Finding a target mean nearest-neighbour distance among crystals that contain tellurium

Among 12 crystals that contain tellurium, one with a mean nearest-neighbour distance of 2.73 Å ± 0.02 Å is to be found. r2SCAN calculations in VASP are made for one candidate at a time. Already available for all candidates is the mean atomic mass, as listed below.

| candidate | structure | mean atomic mass (u) |
|---|---|---|
| KInTeS | Pmm2 | 78.4 |
| In4TeSe2S | Fmm2 | 97.1 |
| ZnSn2Pb3Te6 | P4mm | 140.8 |
| Li2AlInTe4 | I-4 | 83.3 |
| Cd3HgTe4 | P3m1 | 131.0 |
| HgZnTe2 | P4/mmm | 130.3 |
| ScAgTeS | I2_12_12_1 | 78.1 |
| Zn2BeTeSe2 | P3m1 | 70.9 |
| ZnCuAgSnTe4 | Aem2 | 108.2 |
| Ge3PbTe4 | Pm-3m | 116.9 |
| MgCdTe2 | P4/mmm | 98.0 |
| Al2CdTe4 | I-4 | 96.7 |

Among crystals that contain tellurium, a higher mean atomic mass has mostly been found together with a larger mean nearest-neighbour distance in earlier results. The choice of the next candidate was guided by this.

Ge3PbTe4 is calculated first, and its mean nearest-neighbour distance comes out as 3.07 Å.

Since the value is too high, a lower mean atomic mass is looked for. KInTeS (78.4 u) is chosen and gives 2.73 Å.

The search is complete at this point. The crystal sought is this one, found after two runs.